### Lattice parameter b of ZrNbV2Si4 (Pmm2) as a function of pressure

At which pressure does the lattice parameter b of ZrNbV2Si4 (Pmm2) reach 6.935 Å, within 0.006 Å? Calculations with MACE-MPA-0 in MACE 0.3.16 answer this question. Only the following settings are available for the runs: 0, 4, 8 and 12 GPa.

A first run at 0 GPa results in 7.054 Å. So far the value is too high. Since pressure usually shortens the lattice parameters, the next setting lies on the side that corrects this, and 4 GPa gives 7.025 Å.

Moving further in the same direction, to 8 GPa, yields 6.984 Å. According to a straight line through the last two runs, about 12.8 GPa should meet the target. The run at 12 GPa, the closest setting, gives 6.934 Å. This lies within the tolerance, and the search ends here.

All runs described above are listed below in the order in which they were made.

| pressure (GPa) | b (Å) |
|---|---|
| 0 | 7.054 |
| 4 | 7.025 |
| 8 | 6.984 |
| 12 | 6.934 |